## Search over biaxial strain in the (0001) plane for a chosen density of Os (hcp)

The target was a density of 21.718 g/cm³ for Os (hcp), within 0.020 g/cm³, reached by varying the biaxial strain in the (0001) plane. The calculations used SevenNet-0 in SevenNet 0.13.0. Runs were possible only at -1.6, -0.8, 0, +0.8 and +1.6 %.

At 0 %, the first run gave 21.991 g/cm³. The last value came out too high. As stretching a crystal usually lowers its density, the appropriate side was clear, and +1.6 % produced 21.709 g/cm³. The tolerance was met at this point, and the search for 21.718 g/cm³ was complete.